**Crystals that contain zinc and their Young's moduli: finding the one we needed**

The search ran over 9 crystals that contain zinc, looking for a Young's modulus of 101.60 GPa within 4.00 GPa. Candidates were calculated one after another with SevenNet-l3i5 in SevenNet. Earlier calculations had already given us the formation energy of all the candidates. They are listed here.

| candidate | structure | formation energy (eV/atom) |
|---|---|---|
| ZnCuSi2O6 | R3 | -1.9046 |
| Zn2CuO3 | C2 | -1.0384 |
| Zn2GaIn3O8 | Cm | -1.5637 |
| Zn7HgSe8 | Pm | -0.6335 |
| Zn2Hg2Te3S | Pmm2 | -0.3200 |
| MgZn2Al2Si3N8 | Pm | -0.9451 |
| ZnCd4O5 | R-3m | -1.0509 |
| ZnGaInTe4 | I-4 | -0.3955 |
| ZnCdHg2S4 | Amm2 | -0.4138 |

For crystals that contain zinc, earlier results suggested that when the formation energy was higher, the Young's modulus was mostly lower. That steered the choice.

1. First up was Zn2GaIn3O8. Its Young's modulus was 135.41 GPa.
2. To bring the value down, the next pick had a higher formation energy. It was ZnCd4O5, whose formation energy was -1.0509 eV/atom, and the result was 103.39 GPa.

That matched 101.60 GPa, which made this the crystal we had been after.